## Candidates with a given minimum direct gap from crystals that contain gallium

For 13 crystals that contain gallium, the question is which one has a minimum direct gap of 1.13 eV, give or take 0.07 eV. The minimum direct gap of each candidate is calculated in turn with LDA in GPAW.

Earlier calculations give the volume per atom for every candidate, as listed here.

```
candidate    structure  volume per atom (Å³)
AgGaS2           I-42d                 20.51
GaInO3             R3c                 10.81
GaWBiO6           P312                 12.35
Al2Ga2AsP3          Pm                 20.62
Al2GaInN4         P3m1                 11.71
AlGaIn2N4        P-42m                 12.77
Ga2SeS           P-3m1                 22.17
AlGa2In2As5         Cm                 24.17
GaN           wurtzite                 11.50
AlGa2N3          I-4m2                 11.10
AlGa2InP4        P-4m2                 21.15
Ga2Ge2O5         P-3m1                 11.39
AlGa3O6             Cm                 10.30
```

Earlier results for crystals that contain gallium show that those with a larger volume per atom mostly have a smaller minimum direct gap. This guides the choice of candidates. For Al2Ga2AsP3, the first candidate, the result is 1.31 eV. Since the value is above the target, a candidate with a larger volume per atom is chosen: AlGa2InP4, at 21.15 Å³. Its result is 1.32 eV. This does not fit the rule of thumb: the result for AlGa2InP4 is further from the target, showing that volume per atom alone does not settle it. The search continues. Since the value is above the target, a candidate with a larger volume per atom is chosen: Ga2SeS, at 22.17 Å³. Its result is 1.15 eV. The search ends here, since this crystal meets the target of 1.13 eV.